**Screening of films with (001) faces by ionisation energy**

A search was made among 16 films with (001) faces for an ionisation energy of 5.6 eV, within 0.1 eV, with each candidate calculated in turn using PBEsol in GPAW.

The table below gives the band gap of every candidate, as known from previous calculations.

| candidate | crystal structure | film | band gap (eV) |
|---|---|---|---|
| GeTe(001) | P4/nmm | 4.4 Å | 0.3 |
| CaCl2(001) | – | 10 Å, Ca at the surface | 5.1 |
| SiGeO4(001) | C2 | 6.3 Å | 2.9 |
| AgAsO2(001) | C2 | 6.3 Å | 2.2 |
| Mg6SiGe2(001) | Immm | 13.5 Å | 0.3 |
| LaLuO3(001) | Pnma | 5.8 Å | 3.1 |
| WPbO4(001) | I4_1/a | 6.0 Å | 2.6 |
| SrO(001) | rock salt | 7.7 Å | 2.5 |
| InS(001) | Pnnm | 3.9 Å | 1.4 |
| RbCl(001) | rock salt | 13.1 Å | 4.8 |
| LiBr(001) | rock salt | 13.8 Å | 4.9 |
| LuNbO4(001) | P2/c | 7.8 Å | 3.5 |
| BaZrS3(001) | Pnma | 6.9 Å | 1.6 |
| NaClO4(001) | Cmcm | 10.7 Å | 5.6 |
| Al2Si2O7(001) | C2/c | 13.2 Å | 4.8 |
| Na4SnS4(001) | P-42_1c | 6.9 Å | 2.1 |

Earlier work on films with (001) faces had shown a general tendency for a larger band gap to accompany a higher ionisation energy, and the search followed this tendency.

GeTe(001) was calculated first, and its ionisation energy was found to be 4.4 eV. As the value fell short of the target, the next candidate was Na4SnS4(001), whose band gap was larger at 2.1 eV. The result was 5.9 eV. By a linear estimate from the two latest results, the target corresponds to a band gap of about 1.7 eV. The closest remaining candidate, BaZrS3(001) at 1.6 eV, yielded 6.0 eV. Contrary to the rule of thumb, the calculation for BaZrS3(001) led away from the target. The band gap was therefore not a complete guide. As the value exceeded the target, the next candidate was InS(001), whose band gap was smaller at 1.4 eV. The result was 5.6 eV. This result identified the crystal that had been sought, after four runs.